Tuning the lattice parameter c of LaGa2Ni (Cmmm) by pressure

The aim is to find the pressure at which the lattice parameter c of LaGa2Ni (Cmmm) reaches 4.02 Å, within 0.01 Å. Calculations with LDA in CP2K answer this. Calculations could be carried out at 0, 3, 6 and 12 GPa and at no other settings.

We begin at 0 GPa. The result is 4.17 Å. The result so far is too high. It is known that pressure usually shortens the lattice parameters. The next run therefore uses 6 GPa. It gives 4.09 Å. A linear estimate from the last two points puts the target near 11.3 GPa. We run at 12 GPa, the closest setting available. The result is 4.02 Å. The result falls within the tolerance. In total, the search took three runs.